**The electron affinity of AlAgO2 (P6_3/mmc) and the thickness of a film with (10-10) faces needed to reach a given value**

The question for AlAgO2 (P6_3/mmc) is this: at which thickness of a film with (10-10) faces does its electron affinity come to 4.067 eV, within 0.008 eV? Calculations with PBEsol in VASP 6.6.1 will tell us. In answering this, we are restricted to the settings at which a run can be made, namely 5, 7.5, 10 and 12.5 Å.

The search opens with a run at 10 Å, which gives 4.099 eV. That lies above the target. With only one run we do not yet know which way to move, so we add a run at 7.5 Å, which yields 4.066 eV. Since this is within the tolerance of the target, the search ends at this point.